For RbBr (rock salt), the biaxial strain in the (001) plane is varied until the volume per atom equals 41.6 Å³ within 0.1 Å³. All runs use PBEsol in VASP 6.6.1. No settings other than -1, 0, +1 and +2 % are available for runs.

A first run at 0 % gives 40.1 Å³.

The value so far is too low. Since stretching a crystal usually gives it more volume, +2 % was run next. It gave 41.6 Å³. This is within the tolerance of the target, and the search ends.